## Change in volume per atom of Cr2GaCo (Heusler) as a function of pressure

The task is to determine the pressure at which the change in volume per atom of Cr2GaCo (Heusler) reaches -0.81 %, within 0.10 %. This is addressed by calculations with SevenNet-l3i5 in SevenNet. Calculations are available only at the following settings: 1.5, 3, 4.5 and 6 GPa.

At 3 GPa, the initial run gives -1.67 %.

This is below the target. As a single run does not show in which direction to move, a second run is made at 4.5 GPa. It gives -2.42 %.

From a straight line through the previous two points, the target should be reached at roughly 1.3 GPa. The next run, at 1.5 GPa, gives -0.87 %.

This is within the tolerance of the target, and the search ends.